Which of the crystals that contain molybdenum has the wanted Fermi velocity

We have 9 crystals that contain molybdenum and want one whose Fermi velocity is 6.6 ×10⁵ m/s, plus or minus 0.1 ×10⁵ m/s. One candidate at a time, we calculate it with r2SCAN in VASP. Before these calculations, the crystal structures had already been relaxed with PBE. The table gives the mean atomic mass for each candidate, which we have already.

| candidate | structure | mean atomic mass (u) |
|---|---|---|
| TaMoN2 | P-3m1 | 76 |
| TiMoN2 | R-3m | 43 |
| RhMo | R-3m | 99 |
| MoSiC2 | P-4m2 | 37 |
| CoMo | R-3m | 77 |
| Ru3Mo | P-6m2 | 100 |
| TiCr2Mo | Heusler | 62 |
| WMo | Cmmm | 140 |
| MoC | WC type | 54 |

So for crystals that contain molybdenum, the earlier results suggest a rule: when the mean atomic mass is higher, the Fermi velocity is mostly higher too. We use that to pick candidates.

First we calculate MoSiC2. The result is 3.8 ×10⁵ m/s. We're under the target, so the next candidate should have a higher mean atomic mass. WMo has 140 u, and it comes out at 8.1 ×10⁵ m/s. A linear estimate from the last two results points to a mean atomic mass of roughly 104 u. So we take Ru3Mo, whose mean atomic mass is 100 u, and get 4.8 ×10⁵ m/s. So where does that leave us? Going by the results so far and the rule we used to steer the search, the crystal we want should have a mean atomic mass somewhere between 100 u and 140 u. None of the candidates we haven't tried yet falls in that window. The closest we got was WMo, at 8.1 ×10⁵ m/s, so after three runs this is where the search ends without a match.